The question here is at which pressure the volume per atom of ZrWN2 (P4/mmm) reaches 11.151 Å³, to within 0.009 Å³. We answer it with PET-OMat-S calculations in UPET. We can run calculations at 0, 1.5, 3 and 4.5 GPa and at no other settings.

At 4.5 GPa, the first value obtained is 10.982 Å³. The value so far is too low. Since pressure lowers the volume per atom, the next run moves to 1.5 GPa, which gives 11.093 Å³. From a straight line through the last two runs, the target should lie near −0.1 GPa. A run at 0 GPa, the nearest setting on offer, gives 11.153 Å³. That is within the tolerance, and the search is complete.